One of 9 crystals that contain oxygen is to be found whose mean nearest-neighbour distance is 2.08 Å, to within 0.01 Å. revPBE calculations in ABINIT treat one candidate at a time. Known beforehand is the mean atomic mass of every candidate:

| candidate | structure | mean atomic mass (u) |
|---|---|---|
| HfTiO4 | P-4m2 | 48.39 |
| HfGeO4 | P-4m2 | 52.52 |
| SiO2 | Fd-3m | 20.03 |
| SiO2 | rutile | 20.03 |
| ZrO2 | P4_2/nmc | 41.07 |
| TiO2 | Fd-3m | 26.62 |
| PbZrO3 | cubic perovskite | 69.28 |
| ZrHfO4 | P-4m2 | 55.62 |
| CaTiO3 | cubic perovskite | 27.19 |

Guide: among crystals that contain oxygen, earlier results link a higher mean atomic mass with a larger mean nearest-neighbour distance in most cases.

First candidate: PbZrO3, with 2.28 Å. The result is above the target. A lower mean atomic mass is needed, so HfTiO4 (48.39 u) comes next and gives 1.98 Å. A linear estimate puts the target at a mean atomic mass of about 55.35 u. ZrHfO4, at 55.62 u, is the nearest remaining candidate and gives 2.07 Å. That is the crystal we were looking for, found after three runs.